Among 15 films that contain strontium, we look for one with an electron affinity of 1.6 eV, to within 0.1 eV. Each candidate is calculated in turn with HSE06, using VASP 6.6.1. Before these calculations, the structures had been relaxed with a different method, PBEsol.

Before choosing, we list the band gap of each candidate, which earlier calculations have already provided.

| candidate | crystal structure | film | band gap (eV) |
|---|---|---|---|
| Sr4Ca6S5F10(11-20) | – | 10 Å, Sr at the surface | 3.57 |
| SrPbF4(001) | – | 8 Å, Sr at the surface | 5.90 |
| Sr3Cl2F4(111) | – | 10 Å, Cl at the surface | 6.92 |
| SrCl2(010) | – | 13 Å, Cl at the surface | 6.42 |
| SrCaAl4Si4(11-20) | – | 8 Å, Sr at the surface | 0.70 |
| Ba6Sr5Ca4S15(100) | – | 11 Å, Ca at the surface | 2.59 |
| Ba6Sr5Pb4S15(100) | – | 11 Å, Pb at the surface | 1.63 |
| SrCd2SbAs(11-20) | – | 9 Å, As at the surface | 1.07 |
| SrO(110) | rock salt | 7.2 Å | 2.83 |
| SrCaH4(010) | – | 14 Å, H at the surface | 3.50 |
| Sr2Cd3O5(001) | – | 12 Å, Sr at the surface | 1.84 |
| Ba2SrS3(100) | – | 11 Å, Ba at the surface | 2.68 |
| Sr2IN(11-20) | R-3m | 7.9 Å | 1.64 |
| BaSrTe2(110) | – | 9 Å, Ba at the surface | 2.26 |
| Sr2Zn2AsPF2(100) | – | 8 Å, P at the surface | 1.83 |

Earlier results for films that contain strontium show that those with a larger band gap mostly have a smaller electron affinity, and this guides the choice.

The search begins with SrCd2SbAs(11-20), whose electron affinity turns out to be 3.0 eV.

The result exceeds the target. Next comes Sr4Ca6S5F10(11-20), with a larger band gap of 3.57 eV, and it gives 1.1 eV.

A straight line through the last two results puts the target at a band gap of about 2.91 eV. Of the remaining candidates, SrO(110) comes nearest (2.83 eV), and it gives 1.2 eV.

Since the value is too low, we pick a candidate with a smaller band gap. That is Sr2Cd3O5(001), at 1.84 eV, which yields 1.9 eV.

If we draw a straight line through the last two results, the target falls at a band gap of roughly 2.26 eV. The closest candidate left is BaSrTe2(110), at 2.26 eV, which yields 2.1 eV.

The result for BaSrTe2(110) went against the rule of thumb, away from the target. This shows the band gap is not the whole story, and the search continues. Since the value is too high, we pick a candidate with a larger band gap. That is Ba2SrS3(100), at 2.68 eV, which yields 1.6 eV.

So this is the crystal in question, and no further candidates need to be checked.